The aim here is to find the pressure at which Ge5TeSe4 (C2/m) has a lattice parameter b of 3.9744 Å, within 0.0020 Å. The lattice parameter b was calculated with LDA in SIESTA 5.4.2. Runs could be performed only at 0, 0.5, 1, 1.5 and 2 GPa.

A first run at 0 GPa gives 3.9941 Å. At this point the value is too high. It is known that pressure usually shortens the lattice parameters. Following this, we chose 0.5 GPa, which gives 3.9844 Å. The linear estimate based on the last two runs is about 1.02 GPa. At 1 GPa, the nearest setting available, the result is 3.9749 Å. This is within the tolerance, so the search is complete.

The table below lists all runs described above, in the order in which they were carried out.

| pressure (GPa) | b (Å) |
|---|---|
| 0 | 3.9941 |
| 0.5 | 3.9844 |
| 1 | 3.9749 |